The aim is the biaxial strain in the (110) plane at which the strain normal to the plane of PbTiO3 (P4mm) comes to -0.39 %, within 0.08 %. The runs use PBE in Quantum ESPRESSO 7.5. The accessible settings are limited to -2, -1, +1 and +2 %.

The first run, at -2 %, gives 0.89 %. It is known that a crystal that is stretched in a plane usually gets thinner across it. The value so far is too high, so the search continues with -1 %, which yields 0.43 %.

By a linear estimate the target lies at about +0.8 %. The run at +1 %, the nearest setting, gives -0.39 %. The result lies close enough to -0.39 %, within the tolerance, and the search is complete.